## How to set the share of Sb replaced by As so that GaAlSb2 (R3m) reaches a chosen volume per atom

At what share of Sb replaced by As does GaAlSb2 (R3m) reach a volume per atom of 25.94 Å³, to within 0.30 Å³? Calculations with PBE in VASP 6.6.1 can settle this. Only the following settings are available for the runs: 0, 25, 50, 75 and 100 %.

I started at 50 %, which gives 26.77 Å³. Too high, but a single run doesn't show the trend. A second run at 0 % gives 30.24 Å³.

Since the value got further from the target, the next run goes the opposite way, to 100 %. It gives 23.70 Å³. Fitting a straight line to the last two runs suggests 66 %. The closest setting on offer is 75 %, and the result is 25.26 Å³. Neither 50 % nor 75 % is within the tolerance, although the target of 25.94 Å³ sits between their results and no setting lies between them. The closest result belongs to 75 %: 25.26 Å³. A linear estimate places the target at about 64 %.

Below is a summary of every calculation mentioned above, listed in the order it was done.

```
share replaced (%),volume per atom (Å³)
50,26.77
0,30.24
100,23.70
75,25.26
```